Search for a wanted defect formation energy among gallium vacancies

Out of 9 gallium vacancies, one with a defect formation energy of 9.11 eV is wanted, within 0.20 eV. The defect formation energy of each candidate is calculated separately, with MACE-MPA-0 in MACE.

From earlier calculations, the outward shift of the neighbours is already known for each candidate. The values are as follows.

| candidate | crystal structure | defect | mean outward shift of neighbours (Å) |
|---|---|---|---|
| GaAs | zinc blende | Ga vacancy, cell of 53 atoms | -0.24 |
| AlGaCu2O4 | P-3m1 | Ga vacancy, cell of 31 atoms | 0.11 |
| GaIn2P3 | P3m1 | Ga vacancy, +0.5% biaxial strain in the (0001) plane, cell of 23 atoms | -0.12 |
| MgZnGa4O8 | F-43m | Ga vacancy, cell of 27 atoms | 0.19 |
| Al4GaN5 | R3m | Ga vacancy, cell of 39 atoms | 0.14 |
| GaP | zinc blende | Ga vacancy, cell of 31 atoms | -0.15 |
| YSc2GaN4 | Pmmm | Ga vacancy, cell of 31 atoms | 0.15 |
| Ga2InAs3 | Pmm2 | Ga vacancy (site 2 of 3), cell of 23 atoms | -0.27 |
| Al3Ga2P5 | Cm | Ga vacancy (site 1 of 2), cell of 29 atoms | -0.12 |

Among gallium vacancies, a larger outward shift of the neighbours has mostly gone together with a higher defect formation energy in earlier results, and the search uses this to choose the next candidate. The search begins with the Ga vacancy in GaAs. Its defect formation energy is 1.34 eV. This is too low, so the next candidate has a larger outward shift of the neighbours: the Ga vacancy in MgZnGa4O8, whose outward shift of the neighbours is 0.19 Å. It gives 8.98 eV. That value is close enough to 9.11 eV, so this crystal is the one sought, found after two runs.